This section searches 10 crystals of space group P4/mmm that contain nitrogen for a transverse speed of sound of 4.294 km/s within 0.100 km/s. Each candidate is calculated in turn with PBEsol in the unnamed plane-wave code.

For all candidates, the mean atomic mass is known in advance, as the following table shows.

```
candidate  mean atomic mass (u)
ZrTi2VN4                     37
ZrCrN2                       43
Nb4CN3                       53
ZrRuN2                       55
Zr2AsN                       68
HfNbCN                       74
Sc2AlN3                      26
ZrHf2NbN4                    75
ScTiN2                       30
Li5HfAs2N                    42
```

Earlier results for crystals of space group P4/mmm that contain nitrogen show that those with a higher mean atomic mass mostly have a lower transverse speed of sound. This guides the choice of candidates.

We begin with ZrTi2VN4, which gives 5.352 km/s. To bring the result down, we take a crystal with a higher mean atomic mass, namely ZrRuN2 at 55 u. Its result is 3.143 km/s. A straight line through the last two results crosses the target at a mean atomic mass near 46 u. We therefore calculate ZrCrN2, whose mean atomic mass of 43 u is closest, and get 4.794 km/s. We continue with Nb4CN3, whose mean atomic mass is higher at 53 u, because the last result is too high. This yields 4.502 km/s. After four runs, the search ends without a match. The results so far and the rule that guides the search place the wanted crystal at a mean atomic mass between 53 u and 55 u, yet none of the untried candidates falls in this range. The closest result is that of Nb4CN3, at 4.502 km/s.